The task is to pick, from 8 crystals of space group P4/nmm, a crystal whose band gap is 3.39 eV, within 0.20 eV. The band gap is computed with LDA in CP2K, one candidate after another. The atomic positions and cell shapes were taken from a prior PBE+D3(BJ) relaxation.

The mean atomic mass is already known for every candidate, as listed below.

```
candidate,mean atomic mass (u)
MgZnSn2O4,48.89
NiSe,68.83
CaSnF4,39.13
Fe2TeSe,79.57
CaGeF4,31.45
CaPbF4,53.88
FeS,43.95
SnO,67.35
```

Earlier results for crystals of space group P4/nmm suggest that a higher mean atomic mass usually goes with a smaller band gap, and we use that to guide the choice. First up is FeS, and its band gap is 0.00 eV. That falls short, so the next candidate is CaGeF4, with a lower mean atomic mass of 31.45 u. Its result is 4.12 eV. From a straight line through the two most recent results, the target should sit at a mean atomic mass of about 33.66 u. The best match left is CaSnF4 at 39.13 u, giving 3.47 eV. This crystal matches the target within tolerance, which ends the search.